The question is which of 13 crystals of space group F-43m has a maximum zone-centre phonon frequency without LO shift of 346.28 cm⁻¹, within 30.00 cm⁻¹. To answer it, the maximum zone-centre phonon frequency without LO shift is calculated with PBEsol in VASP, one candidate after the other. The table lists the volume per atom of each candidate, taken from earlier calculations.

| candidate | volume per atom (Å³) |
|---|---|
| CsRbPtCl6 | 28.19 |
| LiMgAgSn | 18.30 |
| MgZrAlIr | 16.35 |
| SiGeO4 | 18.90 |
| CsCaHfNbO6 | 13.61 |
| BaSrHfTiO6 | 13.11 |
| Mg2CuSn | 18.96 |
| CaLiNbPbO6 | 13.39 |
| Mg4SiSnO8 | 10.42 |
| LuYZnOs | 19.39 |
| CaLiPb2 | 27.57 |
| CuAgPdBi | 17.48 |
| Na2CdPb | 24.83 |

Earlier results for crystals of space group F-43m show that those with a larger volume per atom mostly have a lower maximum zone-centre phonon frequency without LO shift. This guides the choice of candidates. Calculating CsCaHfNbO6 first gives a maximum zone-centre phonon frequency without LO shift of 833.19 cm⁻¹. This is too high, so a crystal with a larger volume per atom is tried next: LuYZnOs, whose volume per atom is 19.39 Å³. It gives 185.79 cm⁻¹. A linear estimate based on the last two results points to a volume per atom of about 17.96 Å³, and LiMgAgSn, the nearest remaining candidate at 18.30 Å³, yields 305.18 cm⁻¹. A linear estimate from the last two results places the target near a volume per atom of 17.92 Å³. The closest remaining candidate is CuAgPdBi (17.48 Å³), which yields 131.46 cm⁻¹. The result for CuAgPdBi moved away from the target, against the rule of thumb, so the volume per atom does not account for everything. The search goes on. Since the value is too low, we turn to MgZrAlIr, with a smaller volume per atom of 16.35 Å³. The result is 337.33 cm⁻¹. This is the crystal that was sought, and no further candidates need to be checked.